Using PBE in VASP, the biaxial strain in the (0001) plane is varied until the mean nearest-neighbour distance of Al2O3 (R-3c) lies within 0.002 Å of 1.848 Å. The available settings were limited to -3.6, -2.4, -1.2 and 0 %.

With the setting at -3.6 %, the first result is 1.835 Å. The value so far is too low. Since stretching a crystal usually moves its atoms apart, the next setting is -2.4 %, which gives 1.847 Å. This is within the tolerance, and the search ends after two runs.